A survey of sheets that contain molybdenum for a target minimum direct gap

The question is which of 11 sheets that contain molybdenum has a minimum direct gap of 1.25 eV, to within 0.04 eV. The minimum direct gap is calculated for one candidate at a time with the unnamed code at the rVV10 level.

For each candidate the mean nearest-neighbour distance has been computed before, and the results are set out here.

```
candidate,form,mean nearest-neighbour distance (Å)
WMoO6,single layer,1.791
MoO3,2 layers,1.777
W2Mo3Se7S3,2 layers,2.504
MoS2,single layer,2.435
W2MoS6,3 layers,2.436
Mo5Te2Se8,2 layers,2.590
MoTeS,single layer,2.534
MoTe4Br,single layer,2.818
Mo2SeS3,single layer,2.454
MoSeS,single layer,2.475
MoSe2,2 layers,2.568
```

In earlier results for sheets that contain molybdenum, the mean nearest-neighbour distances and minimum direct gaps have mostly moved in opposite directions, a larger mean nearest-neighbour distance usually meaning a smaller minimum direct gap. The selection follows this pattern.

1. The first candidate is MoTe4Br, whose minimum direct gap comes out at 1.02 eV.
2. The next candidate, Mo5Te2Se8, has a smaller mean nearest-neighbour distance, namely 2.590 Å, since the last result was too low. Its value is 1.25 eV.

At 1.25 eV, the result for Mo5Te2Se8 meets the target, and the search is complete after two runs.